Target: a formation energy of -2.420 eV/atom (tolerance 0.100 eV/atom) among 12 crystals of space group I2_12_12_1. I run PBEsol in Quantum ESPRESSO 7.5 on one candidate after another.

For each candidate the mean nearest-neighbour distance is already known from earlier calculations, as follows.

```
candidate    mean nearest-neighbour distance (Å)
MgSiAsP                                   2.3556
MgZnSiO4                                  1.7371
ZnSiSbAs                                  2.4589
SiGePbC                                   2.1527
GaAgSeS                                   2.3782
GaInAsN                                   2.1601
CdSiSbAs                                  2.5059
AlCuBrN                                   2.0162
LaZrNO2                                   2.1764
LaGeNO2                                   2.0400
GaInAsP                                   2.4428
Ga3CuAsPTe2                               2.4472
```

For crystals of space group I2_12_12_1, earlier results suggest that the formation energy is mostly higher where the mean nearest-neighbour distance is larger. I pick candidates on that basis.

The first crystal I calculate is GaInAsN, with a formation energy of -0.140 eV/atom. Since the value is too high, I pick MgZnSiO4, whose mean nearest-neighbour distance is smaller at 1.7371 Å. Result: -2.469 eV/atom. It matches -2.420 eV/atom within the tolerance, so this is the crystal I wanted.